**Adjusting the biaxial strain in the (11-20) plane to reach a required volume per atom of Fe5Ni (R-3m)**

The question is at which biaxial strain in the (11-20) plane the volume per atom of Fe5Ni (R-3m) reaches 13.728 Å³, within 0.009 Å³. This is answered by calculations with PBE in VASP. It should be kept in mind that calculations are possible at -1.6, -0.8, 0, +0.8 and +1.6 % and at no other settings.

The first run, at 0 %, gives 13.782 Å³. The value so far is too high. Since stretching a crystal usually gives it more volume, the next run uses -1.6 %, which gives 13.652 Å³. A straight line through the last two runs reaches the target at about -0.66 %. The nearest available setting is -0.8 %, which gives 13.723 Å³. The target of 13.728 Å³ is thus met within tolerance, and the search stops here.

The runs are summarized in the following table, in chronological order.

```
strain (%),volume per atom (Å³)
0,13.782
-1.6,13.652
-0.8,13.723
```